Finding the biaxial strain in the (001) plane at which InAgAsCl (I2_12_12_1) reaches a given density

The problem is to find the biaxial strain in the (001) plane at which the density of InAgAsCl (I2_12_12_1) reaches 4.537 g/cm³, within 0.009 g/cm³. Calculations with PBE in VASP are used to answer it. The admissible settings for a run are -2, -1, 0, +1 and +2 %. No other values can be treated.

At 0 %, the initial run gives 4.628 g/cm³.

As the value found so far is too high and stretching a crystal usually lowers its density, the search continues with +1 %. The result at this setting is 4.583 g/cm³.

A linear estimate from the last two results places the target near +2.0 %. We therefore run at +2 %, the nearest setting available, and obtain 4.542 g/cm³.

This value is close enough to 4.537 g/cm³, and the search is complete after three runs.

The following table gathers the runs just described, arranged in the order in which they were performed.

```
strain (%)  density (g/cm³)
0                     4.628
1                     4.583
2                     4.542
```